We sought the strain along a shortest lattice vector under uniaxial stress at which Bi2S3 (single layer) had a band gap of 0.91 eV, within 0.02 eV, and answered the question with PBE in GPAW 26.7.0. Only the settings 0, +1.5, +3 and +6 % were open to calculation.

The first run, at 0 %, gave 1.07 eV.

The first run used the extreme setting at one end of the available range, and its value was already too high. Only settings on one side of it could therefore bring the value down, and the next run used +3 %, which gave 0.91 eV.

With this value inside the tolerance, the search was complete after two runs.